Using PBEsol in the unnamed code, we calculated the c/a ratio of one candidate at a time, looking among 12 crystals of space group P4/nmm for a value of 2.25 within 0.03. The known mean atomic mass of each candidate is given below.

| candidate | mean atomic mass (u) |
|---|---|
| LaZnSbO | 85.5 |
| HfSiSe | 95.2 |
| BeS | 20.5 |
| LaAgSO | 73.7 |
| LiFeP | 31.3 |
| LaFeAsO | 71.4 |
| SnO | 67.4 |
| LiFeAs | 45.9 |
| NaFeAs | 51.3 |
| MnGaGe | 65.8 |
| Fe2As | 62.2 |
| BaCuSF | 63.0 |

Among crystals of space group P4/nmm, earlier results showed that the c/a ratio was mostly larger where the mean atomic mass was higher. The search followed this trend. The search started with HfSiSe. Its c/a ratio was 2.31. Since the last result was too high, a candidate with a lower mean atomic mass was taken. For LaZnSbO (85.5 u), 2.25 was obtained. The value was close enough to 2.25, and the search stopped with this crystal.